The question was which of 13 crystals of space group R3m that contain sulfur had an elastic constant C33 of 68.61 GPa, within 4.00 GPa. We calculated the elastic constant C33 one candidate at a time, with PET-OMat-S in UPET 0.3.1.

The table shows the mean nearest-neighbour distance of the candidates, as found in earlier calculations.

| candidate | mean nearest-neighbour distance (Å) |
|---|---|
| LiCrSeS | 2.4982 |
| KCrSeS | 2.6618 |
| Cd4Te2SeS | 2.7044 |
| Co3Sn2SeS | 2.3297 |
| Cd3Hg2SeS4 | 2.5862 |
| Ni2SeS | 2.2907 |
| In2CS | 2.2998 |
| NaCrSeS | 2.5771 |
| Mg4Hg4Se3S5 | 2.5441 |
| Zn5SeS4 | 2.3690 |
| MgZn3CdS5 | 2.3877 |
| MgCu4SeS4 | 2.2819 |
| HfSeS | 2.5971 |

For crystals of space group R3m that contain sulfur, earlier data linked mean nearest-neighbour distance and elastic constant C33. A larger mean nearest-neighbour distance mostly came with a lower elastic constant C33. That guided which candidate we tried.

1. The search began with MgCu4SeS4, which gave 105.75 GPa.
2. Above the target. A crystal with a larger mean nearest-neighbour distance was needed. We took MgZn3CdS5 (2.3877 Å), which gave 115.02 GPa.
3. Against the rule of thumb, MgZn3CdS5 took us further from the target. Clearly mean nearest-neighbour distance was not the only factor. The search continued. Since the value is too high, the search moves to a larger mean nearest-neighbour distance. The next candidate is Cd3Hg2SeS4, with 2.5862 Å. It gives 82.69 GPa.
4. A straight line through the last two results put the target at a mean nearest-neighbour distance of about 2.6726 Å. Of the crystals left, KCrSeS came nearest, with 2.6618 Å. It gave 83.75 GPa.
5. The result for KCrSeS moved away from the target. This went against the rule of thumb. So mean nearest-neighbour distance was not all that counted. The search went on. Since the result lies above the target, the next candidate has a larger mean nearest-neighbour distance. It is Cd4Te2SeS, at 2.7044 Å, and it gives 69.00 GPa.

This crystal met the target of 68.61 GPa. The search ended.